Task: find which of 12 crystals that contain nitrogen has a mean nearest-neighbour distance of 2.1420 Å, within 0.0200 Å. Mean nearest-neighbour distance calculated one candidate at a time with r2SCAN in GPAW. Mean atomic mass of each candidate, already known:

```
candidate  structure  mean atomic mass (u)
Hf4Mo2CN5      P-3m1                 82.33
B3PN2           Imm2                 15.24
TiWN          P4/nmm                 81.90
MgGeN2           R3m                 31.24
LaScAlN3        P3m1                 42.14
Hf6CN5         P-3m1                 96.08
Ta3NbN4           C2                 86.47
Ti2NbCN2        Amm2                 38.11
Ti2AlN      P6_3/mmc                 34.18
YAl3N4          Pmmm                 28.23
InB3N4         P-43m                 25.41
Zr5HfN6        P-6m2                 59.89
```

Among crystals that contain nitrogen, those with a higher mean atomic mass have mostly had a larger mean nearest-neighbour distance in earlier results, so the search uses mean atomic mass as a guide.

The first candidate, Hf6CN5, gives 2.2647 Å. Too high, so the search moves to a lower mean atomic mass. TiWN, with 81.90 u, gives 2.1599 Å. This crystal fits. No further candidates checked.